Which share of Te replaced by S gives Bi2Sb2Te3Se3 (Pm) a lattice parameter b of 4.0467 Å, within 0.0100 Å? We address this with PBE+D3(BJ) calculations in VASP. Calculations are available only at 0, 33.3, 66.7 and 100 %.

The initial setting is 100 %. It yields 4.0126 Å. Starting from the end of the range gives a value that falls short of the target. All remaining settings lie on one side. The next choice is 33.3 %, giving 4.1396 Å. Fitting a straight line to the last two points gives roughly 82 %. The nearest setting we can use is 66.7 %. It returns 4.0713 Å. Settings 66.7 % and 100 % are adjacent, and their results enclose the target of 4.0467 Å. Neither is within the tolerance. The search therefore ends without a match. The nearest result is 4.0713 Å, obtained with 66.7 %. Interpolation suggests about 81 %.